This section determines, by PET-OMAD-S calculations in UPET, the share of Mg replaced by Li that brings the lattice parameter c of MgAg (CsCl type) to 5.5171 Å within 0.0200 Å. Only the settings 0, 33.3, 66.7 and 100 % can be computed.

At 100 % the calculation yields 5.3812 Å.

With 66.7 %, the next run gives 5.5233 Å. This setting was chosen because the first run, made at the outermost available setting, gave a value below the target, which leaves settings on one side only. The deviation from 5.5171 Å is within the tolerance. The search is complete after two runs.